Using PBEsol in VASP 6.6.1, we look for the pressure that brings the mean nearest-neighbour distance of ZnNi2Ge (Heusler) to 2.4670 Å, within 0.0010 Å. Only the settings 0, 1.5, 3 and 6 GPa are available for runs.

Starting at 0 GPa, the result is 2.4802 Å. So far the result is too high, and we know that pressure usually brings the atoms closer together. That points to 1.5 GPa as the next setting. It gives 2.4734 Å. The linear estimate based on the last two results is about 2.9 GPa, so the next run is at 3 GPa, the nearest available setting. It gives 2.4669 Å. That is within the tolerance, and the search is complete.